A series of r2SCAN calculations with VASP 6.6.1 was used to identify the pressure at which the extinction coefficient at 589 nm of ZrHf2N2 (R3m) comes to 2.827, within 0.004. Calculations are available only at the following settings: 0, 2.5, 5 and 10 GPa.

At 0 GPa, the calculation gives 2.748. The first run used the extreme setting and returned a value that was too low. This left settings on a single side of it, of which 5 GPa was tried next. The result was 2.779. A linear estimate from the last two results places the target near 12.7 GPa. At the closest available setting, 10 GPa, we obtain 2.829. The tolerance is thus satisfied, and the search terminates after three runs.